At which biaxial strain in the (100) plane does the effective electron mass of ScTaO4 (P2_1) reach 1.71 mₑ, within 0.03 mₑ? PBEsol calculations in VASP 6.6.1 answer this. Only the settings 0, +1.5, +3 and +4.5 % can be computed.

The search starts at 0 %, which gives 1.93 mₑ. An extreme setting was tried first and returned a value above the target. The search continues on the one side left, with +3 %, which gives 1.55 mₑ.

A straight line through the last two runs reaches the target at about +1.7 %. The nearest available setting, +1.5 %, gives 1.70 mₑ. This matches the target within the tolerance. The search ends here, after three runs.